Problem: find the strain along [1-100] under uniaxial stress for which the calculated band gap of SnS2 (CdI2 type) lies within 0.007 eV of 1.059 eV. Method: PBEsol+D3, in PySCF 2.15.1. A relaxation with PBE+D3(BJ) preceded these calculations and provided the crystal structures. Only the following settings are available for runs: -3.6, -2.4, -1.2 and 0 %.

We begin at 0 % and obtain 1.083 eV. The result at the extreme setting exceeds the target, which leaves settings on a single side. Of these, -2.4 % is the next to run, and it returns 1.006 eV. If the value changes linearly, the target lies at about -0.7 %. So we take -1.2 %, the nearest setting, and find 1.060 eV. Since this is within the tolerance, the search is finished after three runs.